Among 11 crystals that contain yttrium, which one reaches a band gap of 0.737 eV, within 0.080 eV? Candidates are calculated one by one with LDA in CP2K. For the structures themselves, a prior relaxation with PBEsol was used. Below is the mean atomic mass of each candidate, which is known in advance.

\begin{tabular}{lrr}
\hline
candidate & structure & mean atomic mass (u) \\
\hline
Y4InN5 & Immm & 54 \\
YAl4N5 & C2/m & 27 \\
Y2ScTl9 & P-3m1 & 172 \\
YAl3O6 & R3 & 27 \\
YAlSe3 & P6\_3/mmc & 71 \\
Y2GaBN4 & P3m1 & 39 \\
Y6ScInN8 & R-3m & 50 \\
Y2Al3BN6 & Cm & 29 \\
YSc2In3N6 & Cm & 51 \\
Y2InN3 & P-3m1 & 56 \\
YScN2 & I4\_1/amd & 40 \\
\hline
\end{tabular}

Earlier results for crystals that contain yttrium show that those with a higher mean atomic mass mostly have a smaller band gap, which helps guide the choice.

Starting with YScN2, the result is 0.000 eV. That is too low, so a crystal with a lower mean atomic mass comes next: YAl4N5, whose mean atomic mass is 27 u. It gives 1.715 eV. With the last result too high, Y2GaBN4 follows (mean atomic mass 39 u, which is higher), and it gives 0.687 eV. Close enough: this is the crystal that was wanted.